**Selecting among crystals that contain bismuth by volume per atom**

The goal is a volume per atom of 30.838 Å³, within 1.000 Å³, and the candidates are 13 crystals that contain bismuth. Calculations with PBEsol in Quantum ESPRESSO are done for one candidate at a time. The known mean atomic mass of all candidates is listed below.

```
candidate      structure  mean atomic mass (u)
YBi2O4F           P4/mmm                    74
Sn2Bi2Te4Se           Cm                   138
Ba3BiN          P6_3/mmc                   127
BiO2                C2/c                    80
Sr3BiAs            Pm-3m                   109
ScTiBi2O6             R3                    61
BaBiS2Br            I4mm                    98
Rb5Sr2Bi3         I4/mmm                   123
KBi2         cubic Laves                   152
ScAlBi2O6         P4/mmm                    59
La2AlBiO6          Fm-3m                    61
TaNb3Bi4            Pmm2                   162
K2HgBiF6           Fm-3m                    60
```

For crystals that contain bismuth, earlier results indicate that the volume per atom is mostly larger where the mean atomic mass is higher. The choice of candidates follows this trend.

The search begins with ScTiBi2O6. Its volume per atom is 12.637 Å³.

The result is below the target. We therefore move to a crystal with a higher mean atomic mass, namely Rb5Sr2Bi3 (123 u), which gives 46.167 Å³.

A straight line through the last two results puts the target at a mean atomic mass of about 95 u. Of the candidates left, BaBiS2Br comes nearest, at 98 u, and it gives 31.420 Å³.

With this result, the search for a crystal near 30.838 Å³ is complete.